Candidates among films that contain phosphorus for a chosen electron affinity

The search covers 16 films that contain phosphorus, and ends when a candidate with an electron affinity of 4.14 eV, within 0.06 eV, is found. Each r2SCAN calculation is done in VASP. Each candidate's band gap is already known from earlier work and is given in the table below.

```
candidate           crystal structure    film  band gap (eV)
AlIn2AsP2(010)                     Cm   6.2 Å            0.9
Ga2PN(11-20)                     P3m1   3.5 Å            2.6
Ga5As3P2(100)                    Imm2   7.9 Å            1.4
Al3GaIn2As3P3(010)                 Cm  18.2 Å            1.5
In2AsP(11-20)                     R3m   8.5 Å            1.4
AlInSbP(11-20)                    R3m  10.7 Å            1.1
SrCaZn4P4(010)                   C2/m   4.0 Å            2.0
Ga3In2As4P(11-20)                 R3m   6.1 Å            0.7
AlIn2P3(010)                       Cc  10.5 Å            1.9
CdGeP2(110)                     I-42d   4.0 Å            1.4
Al5As3P2(11-20)                   R3m   5.9 Å            0.6
AlGa3P2N2(010)                     Cm   8.8 Å            1.7
In3P2N(11-20)                    P3m1   7.9 Å            0.9
In3SbAsP(010)                      Cm   6.6 Å            0.7
InB3Sb2P2(11-20)                  R3m   9.3 Å            0.5
Ga2InAs2P(100)                   Imm2   6.1 Å            0.7
```

Among films that contain phosphorus, a larger band gap has mostly gone with a smaller electron affinity in earlier results. The search uses this to pick the next candidate. The search starts with Al3GaIn2As3P3(010), which gives 4.04 eV. The value is below the target. The next candidate has a smaller band gap: Ga5As3P2(100), at 1.4 eV, which gives 3.97 eV. The result for Ga5As3P2(100) moved away from the target, against the rule of thumb, so the band gap is not all that counts. As the result is too low, the search moves to a smaller band gap, choosing AlInSbP(11-20) (1.1 eV). This gives 4.14 eV. This crystal is therefore the one that was looked for, and no further candidates need checking.